I wanted to find the strain along [001] under uniaxial stress at which FeNi9Pt2 (P4/mmm) has a transverse strain of 0.8 % (tolerance 0.1 %), so I ran VASP with PBE at several settings. The settings available to me are -2, -1, +1 and +2 %, and nothing in between.

I began with +2 %, which gave -0.7 %. The last result was too low, and since a crystal that is stretched in one direction usually shrinks across it, +1 % was the sensible next setting. That run gave -0.4 %.

A linear estimate from the two latest runs gives about -3.0 %. The nearest available setting is -2 %, and there the result was 0.8 %. This is close enough to 0.8 %, and the search ended with that run.